This entry records the search for the biaxial strain in the (001) plane at which the band gap of Zn2SeS (P-4m2) reaches 1.42 eV, within 0.01 eV. Each run is a revPBE calculation performed in GPAW. Relaxation of the crystal structures had been carried out beforehand with PBE. Calculations are available only at the following settings: 0, +1, +2 and +3 %.

At 0 %, the initial calculation yields 1.60 eV. At the extreme setting used first, the value was too high. This leaves only the settings on one side to be tried. The run at +2 % gives 1.50 eV. From the last two runs, a linear estimate puts the target at about +3.6 %. Of the settings available, +3 % lies closest, and there the result is 1.43 eV. This lies within the tolerance around the target of 1.42 eV, and the search ends after three runs.